The task is to find, among 15 crystals of four elements, one with a band gap of 1.18 eV, within 0.10 eV. Candidates are calculated one by one with PBEsol in GPAW 26.7.0.

We start from earlier calculations of the formation energy. The table gives it for every candidate.

```
candidate           formation energy (eV/atom)
Na3AuH4O4 (Cm)                         -1.0409
Zn3HgTe3S (P3m1)                       -0.3622
Si2CSO (Cc)                            -0.8282
LuYV2O8 (I-4m2)                        -3.0249
Sr2HfTiO6 (P4/mbm)                     -3.3134
Ti3TaNb2C6 (P-6m2)                     -0.1002
Al6GaInAs8 (P1)                        -0.3816
CsRbCuBr4 (I-4m2)                      -1.1815
CdHgSnTe4 (I-4)                        -0.1985
HfZnCu2Se4 (I-42m)                     -0.5735
Ca6GeSnO2 (Fm-3m)                      -1.6493
Mg6TeSeS4 (P3m1)                       -1.2564
Sc2ZnAuGe2 (Pmm2)                      -0.6458
Al3GaSb2As2 (Amm2)                     -0.2306
Hf2SnPb3O9 (P3m1)                      -2.2052
```

The choice is guided by earlier results. For crystals of four elements, a higher formation energy mostly means a smaller band gap.

LuYV2O8 is calculated first and gives 2.88 eV. The result is above the target, so we pick a crystal with a higher formation energy. This is Mg6TeSeS4, with -1.2564 eV/atom. It yields 1.13 eV. This crystal is the one we were looking for. The search ends after two runs.